Ni3Ru7 (Amm2): matching a target density through the biaxial strain in the (100) plane

For Ni3Ru7 (Amm2), we looked for the biaxial strain in the (100) plane at which the density was 11.16 g/cm³, give or take 0.03 g/cm³. We ran PET-OMat-S in UPET 0.3.1 at one setting after another. We could only run calculations at -1.6, -0.8, 0, +0.8 and +1.6 %, so we limited the search to these settings.

As a starting point we chose 0 %. The result was 11.31 g/cm³. At this point the value was too high. We knew that stretching a crystal usually lowers its density, so we chose +1.6 % as the next setting, on the side that this pointed to. It gave 11.06 g/cm³. The last two runs defined a straight line, which met the target at about +0.96 %. We chose +0.8 % as the nearest setting, and it gave 11.18 g/cm³. The value lay within the tolerance, and the search was complete after three runs.